**Finding the pressure that sets the volume per atom of SrSc2NbO6 (R32)**

For SrSc2NbO6 (R32) we seek the pressure that brings its volume per atom to 12.61 Å³, allowing a tolerance of 0.03 Å³. The calculations are run with PBE in CP2K 2026.2. The calculations can be carried out only at the following settings: 0, 1.5, 3, 4.5 and 6 GPa.

The opening run is made at 6 GPa, and it returns 12.49 Å³. Our value is too low at this stage. Since pressure lowers the volume per atom, the next setting to try is 4.5 GPa, and it gives 12.63 Å³. That result is close enough to the target of 12.61 Å³, and the search ends after two runs.